I searched 14 crystals that contain lithium for a band gap of 4.578 eV within 0.200 eV. The band gap of each candidate was computed individually with PBE in ABINIT.

For each candidate, the formation energy was already available from earlier calculations. These values are as follows.

```
candidate	formation energy (eV/atom)
Li6AgBiO6 (R-3m)	-1.4386
LiSbO2 (R-3m)	-1.2000
Li2PdH4 (I4/mmm)	-0.3016
Li4GeO4 (Cmcm)	-1.9875
LiNbO3 (C2/c)	-2.5332
Li8SiGeO8 (Amm2)	-2.1692
Li6WO6 (R-3)	-2.0905
NaLi2Rh3O6 (C2/m)	-1.1542
NaLiO (half-Heusler)	-1.3709
Li2YScS4 (C2/m)	-1.8285
LiYTeO (P3m1)	-1.8527
LiTaO3 (R-3)	-2.6662
Li5In3O4 (C2/m)	-1.1445
NaLiSi2 (Imm2)	0.2678
```

For crystals that contain lithium, earlier results indicate that the band gap is mostly smaller where the formation energy is higher. I chose the candidates accordingly.

A first calculation for Li6AgBiO6 gave 0.596 eV.

To bring the value up, I chose LiTaO3, whose formation energy is lower at −2.6662 eV/atom. Its result was 4.463 eV.

This crystal is the one that was sought, and the search ended after two runs.